### A target formation energy and where to find it among crystals of space group P3m1 that contain antimony

The task is to find, among 10 crystals of space group P3m1 that contain antimony, one with a formation energy of -0.11 eV/atom (within 0.01 eV/atom). Candidates are calculated one by one using PBE in VASP. Here is the volume per atom of each candidate, from earlier calculations.

| candidate | volume per atom (Å³) |
|---|---|
| Al4Sb3As | 28.526 |
| Al2GaBSb4 | 27.158 |
| AlFeSbN | 16.022 |
| AlIn5Sb6 | 35.441 |
| In2BSb2As | 27.957 |
| GaBSbN3 | 11.219 |
| In3SbAsP | 30.746 |
| Al4B2Sb4AsP | 23.568 |
| Al3Sb3As5P | 28.870 |
| Al2Ga3In3Sb8 | 32.466 |

For crystals of space group P3m1 that contain antimony, the volume per atom and the formation energy have mostly moved in opposite directions in earlier results. So we pick candidates with that in mind.

For In2BSb2As, the first candidate, the calculation gives 0.20 eV/atom. That is above the target. A crystal with a larger volume per atom should help, so AlIn5Sb6 (35.441 Å³) is next, giving -0.12 eV/atom. Found it after two runs. The search ends.